Using PET-MAD-S 1.6 in UPET 0.3.1, I searched for the share of Se replaced by S at which the calculated formation energy of TiPtTeSe3 (single layer) equals −0.752 eV/atom to within 0.004 eV/atom. Calculations can be carried out only at the following settings: 0, 33.3, 66.7 and 100 %.

My first run used 33.3 % and gave a value of −0.779 eV/atom.

The result is too low, but one point cannot show the direction of change, so I added a run at 100 %. This gave −0.837 eV/atom.

A linear estimate from the last two runs places the target near 2 %. I therefore ran at 0 %, the closest setting available, and obtained −0.754 eV/atom.

With this value inside the tolerance, I stopped the search after three runs in total.